The task was to set the biaxial strain in the (0001) plane so that Co3Pd (R-3m) had a volume per atom of 11.989 Å³, within 0.020 Å³. Calculations with PBE in Quantum ESPRESSO answered it. The answer had to come from runs at -2.25, -1.5, -0.75 and 0 %. Those were the only settings allowed.

A first run at 0 % came out at 12.245 Å³.

The current value was too high. The next step followed from the fact that stretching a crystal usually gives it more volume. We chose −1.5 %. It gave 12.002 Å³. This was within the tolerance. The search stopped.